# Finding the strain along [0001] under uniaxial stress that gives MnGeO3 (R-3) a set volume per atom

LAMMPS calculations with rigid-ion Morse guide the search. The target is a volume per atom of 10.365 Å³ for MnGeO3 (R-3), within 0.010 Å³. We vary the strain along [0001] under uniaxial stress. The runs exist for -3.6, -2.4, -1.2 and 0 %, and for no other settings.

Run one uses 0 % and yields 10.532 Å³. Physics points the way here: stretching a crystal usually gives it more volume. With the value too high, we pick -1.2 %. The result is 10.450 Å³. Fit a straight line to the last two points. It predicts the target at about -2.4 %. At -2.4 %, the nearest setting, we obtain 10.370 Å³. That is close enough to 10.365 Å³, and we stop here after three runs.